On the biaxial strain in the (111) plane required for a given strain normal to the plane of MgZnAl4O8 (F-43m)

Which biaxial strain in the (111) plane brings the strain normal to the plane of MgZnAl4O8 (F-43m) to 1.07 %, within 0.10 %? Calculations with SevenNet-l3i5 in SevenNet 0.13.0 can answer this. Calculations can only be run at the following settings: -2, -1, +1 and +2 %.

At -1 %, the calculation gives 0.55 %.

At this point the result is too low. It is known that a crystal that is stretched in a plane usually gets thinner across it, so the search moves to -2 %. This gives 1.11 %. This agrees with 1.07 % within the tolerance, so no further runs are needed.